## Setting the density of Nb2SiN3 (P-3m1) by adjustment of biaxial strain in the (0001) plane

Calculations with SevenNet-l3i5 in SevenNet are used to find the biaxial strain in the (0001) plane that brings the density of Nb2SiN3 (P-3m1) to 7.618 g/cm³ within 0.020 g/cm³. Calculations are available only at the following settings: -3.6, -2.4, -1.2 and 0 %.

A first calculation at 0 % yields 7.259 g/cm³.

With the result too low, the next setting is chosen on the side indicated by physics: stretching a crystal usually lowers its density. The run at -1.2 % returns 7.381 g/cm³.

Using a linear estimate from the last two runs, the target lies at about -3.5 %. The nearest available setting, -3.6 %, gives 7.616 g/cm³.

This satisfies the tolerance, and the search is concluded.

A summary of the runs, arranged in the order in which they were made, is given in the following table.

```
strain (%),density (g/cm³)
0,7.259
-1.2,7.381
-3.6,7.616
```